# Ga2In4Sb3As3 (C2): setting the volume per atom through the choice of strain along [001] under uniaxial stress

To find the strain along [001] under uniaxial stress at which Ga2In4Sb3As3 (C2) has a volume per atom of 29.679 Å³ (within 0.020 Å³), I ran a series of r2SCAN calculations in VASP. The available settings are limited to -1.2, 0, +1.2 and +2.4 %, so the answer has to be taken from among these.

At 0 %, the calculation gives 29.546 Å³.

Because stretching a crystal usually gives it more volume, and the current value is too low, the appropriate next step is +1.2 %. The run there gives 29.673 Å³.

The result is within the tolerance, which ends the search after two runs.